This search goes through 13 crystals of three elements to find one with a formation energy of −2.244 eV/atom, within 0.090 eV/atom. The formation energy is calculated for one candidate at a time, using HSE06 in VASP. For each candidate, the volume per atom is already known from earlier calculations:

| candidate | structure | volume per atom (Å³) |
|---|---|---|
| MgCdO2 | R3m | 14.075 |
| MgSiAs2 | I-42d | 23.324 |
| SrHfO3 | I4/mcm | 13.553 |
| AlCuTe2 | I-42d | 27.700 |
| InSbF6 | R-3 | 17.569 |
| GaIn3S6 | P1 | 26.065 |
| NaBeBi | P6_3/mmc | 24.695 |
| GaInSb2 | P3m1 | 31.900 |
| AlCuO2 | R-3m | 9.984 |
| GaAuTe2 | I-42d | 29.941 |
| GaSiO3 | P-31m | 11.447 |
| InCuTe2 | I-42d | 30.550 |
| CuBS2 | I-42d | 14.124 |

Among crystals of three elements, a larger volume per atom has mostly gone together with a higher formation energy in earlier results, which helps guide the choice here. First up is InCuTe2, with a formation energy of −0.432 eV/atom. To bring the value down, we choose a crystal with a smaller volume per atom, namely InSbF6 (17.569 Å³). The result is −2.292 eV/atom. The result falls inside the tolerance, so this crystal is the one we were after.